Calculations with PBE+D3(BJ) in VASP 6.6.1 are used to find out which share of Cl replaced by Br brings the lattice parameter a of HfTiN2Cl2 (P2_1/m) to 8.0170 Å, to within 0.0008 Å. Calculations can only be carried out at the following settings: 0, 25, 50, 75 and 100 %.

A first run is made at 50 %, and it gives 8.0155 Å.

This is lower than the target. To see which direction helps, a second run is made at 0 %, with a result of 8.0253 Å.

With the target between the results for 0 % and 50 %, the setting 25 % is tried next. It gives 8.0175 Å.

This meets the target of 8.0170 Å within the tolerance, and the search ends.

Interpolation between the runs gives about 31.3 % as the setting for exactly 8.0170 Å.